For 10 films with (11-20) faces that contain phosphorus, the ionisation energy is calculated successively with PBE in CP2K until one is found with a value of 5.702 eV, within 0.030 eV. Structural relaxation preceded these calculations and was performed with LDA. Earlier calculations provide the band gap of each candidate, as listed in the following table.

| candidate | crystal structure | film | band gap (eV) |
|---|---|---|---|
| Al5SbAs3P(11-20) | R3m | 8.1 Å | 0.924 |
| Ga2AsP(11-20) | R3m | 9.7 Å | 0.804 |
| GaAlP2(11-20) | P3m1 | 7.6 Å | 1.838 |
| Al2AsP(11-20) | P3m1 | 7.8 Å | 1.794 |
| Ga2In2As3P(11-20) | R3m | 10.2 Å | 0.806 |
| Ga3SbAsP(11-20) | P3m1 | 4.0 Å | 1.530 |
| Ga3SbP2(11-20) | P3m1 | 6.0 Å | 0.232 |
| Ga5AsP2N2(11-20) | R3m | 3.6 Å | 2.209 |
| Ga3AsP2(11-20) | P3m1 | 7.7 Å | 1.092 |
| Al2Ga3As2P3(11-20) | R3m | 3.9 Å | 1.869 |

The choice of candidates rests on earlier findings for films with (11-20) faces that contain phosphorus, according to which their band gaps and ionisation energies mostly increase together.

The search begins with Ga2AsP(11-20), for which the calculation gives 5.100 eV. The value lies below the target. The next candidate is therefore Al2Ga3As2P3(11-20), with a larger band gap of 1.869 eV, and its calculation yields 5.705 eV. This crystal thus satisfies the condition of the search, which ends here.